Finding a target minimum direct gap among crystals that contain indium

Which of 11 crystals that contain indium has a minimum direct gap of 2.511 eV, within 0.090 eV? The minimum direct gap was calculated with HSE06 in the unnamed code, one candidate at a time.

The mean nearest-neighbour distance of each candidate is known from earlier calculations and listed below.

```
candidate	mean nearest-neighbour distance (Å)
Al5InSb6 (C222)	2.684
AlGaIn2Te4 (I-42m)	2.827
AlGaIn2S4 (I-42m)	2.468
MgGaInO4 (R3m)	1.983
Al5InAs6 (C222)	2.475
In4GeSb2Se (I-42m)	2.698
In2Ag2TeSe3 (C2)	2.649
AlGaIn2Sb4 (R3m)	2.708
AlGaIn2Se4 (I-42m)	2.602
Mg2InCuS4 (I-42m)	2.399
In2O3 (C2/m)	2.080
```

Within crystals that contain indium, the mean nearest-neighbour distance and the minimum direct gap have mostly moved in opposite directions in earlier results: a larger mean nearest-neighbour distance, a smaller minimum direct gap. That helps decide where to look.

A first calculation for MgGaInO4 yields a minimum direct gap of 3.930 eV. Since the value is too high, the next candidate should have a larger mean nearest-neighbour distance. That is Mg2InCuS4, at 2.399 Å, and it yields 2.468 eV. So this is the crystal we were after, and no further candidates need checking.